Which of 14 crystals of two elements has a volume per atom of 14.9 Å³, within 0.8 Å³? We calculated the volume per atom with PBE in VASP 6.6.1, one candidate at a time.

The candidates and their previously known mean atomic mass are as follows.

```
candidate     structure  mean atomic mass (u)
Co2Ir      antifluorite                 103.4
Ru2C             P4/mmm                  71.4
CaC            P6_3/mmc                  26.0
Cd4Se3            P-3m1                  98.1
Cu4Mo             Im-3m                  70.0
RbAg4             P-62m                 103.4
Cu3Sb2           P6/mmm                  86.8
AuSi3             Fm-3m                  70.3
Cu3I         Cu3Au type                  79.4
Si2I             P4/mmm                  61.0
Hf4Br             F-43m                 158.8
PTe               Fd-3m                  79.3
Zr3Sb4            P-43m                 108.7
Zr2Ta      antifluorite                 121.1
```

Among crystals of two elements, a higher mean atomic mass has mostly been found together with a larger volume per atom in earlier results, and the selection of candidates was guided accordingly. The search started with Cu4Mo, whose volume per atom comes out as 17.9 Å³. With the value above the target, the search moved to Si2I, a crystal with a lower mean atomic mass (61.0 u), which gives 23.8 Å³. Contrary to the rule of thumb, the result for Si2I moved away from the target, indicating that the mean atomic mass is not the only factor. To lower the result, we selected a crystal with a lower mean atomic mass: CaC, at 26.0 u. Its calculation yields 14.9 Å³. As this value matches the target within the tolerance, the search ends with this crystal, after three runs in total.